**Search over pressure for a target lattice parameter c in TiAl3 (I4/mmm)**

The aim is to determine the pressure for which TiAl3 (I4/mmm) attains a lattice parameter c of 8.41 Å, within a tolerance of 0.01 Å. The calculations are carried out in VASP 6.6.1 with PBEsol. Calculations are available only at the following settings: 0, 3, 6 and 9 GPa.

The first run, at 3 GPa, gives 8.48 Å.

So far the result is too high. It is known that pressure usually shortens the lattice parameters. The search therefore moves to 6 GPa, which yields 8.41 Å.

With this result inside the tolerance, the search is complete after two runs.